Using PBE+D2 in Quantum ESPRESSO 7.5, we searched for the pressure at which the minimum direct gap of MgTiO3 (R-3) equalled 3.679 eV within 0.006 eV. Before these calculations, the crystal structures had been relaxed with PBEsol. The available settings were 0, 2.5, 5 and 10 GPa, and no calculations were made between or beyond them.

A first run was made at 0 GPa. It gave 3.664 eV.

With the first run at the end of the available range and its result too low, every remaining candidate lay on one side. We took 5 GPa next and obtained 3.718 eV.

The linear estimate from the last two runs was about 1.4 GPa. The closest setting available was 2.5 GPa, and it gave 3.692 eV.

No setting met the target. The results for 0 GPa and 2.5 GPa, two neighbouring settings, bracketed 3.679 eV, but both lay outside the tolerance. The nearest was 2.5 GPa at 3.692 eV, and linear interpolation between them put the target at roughly 1.3 GPa.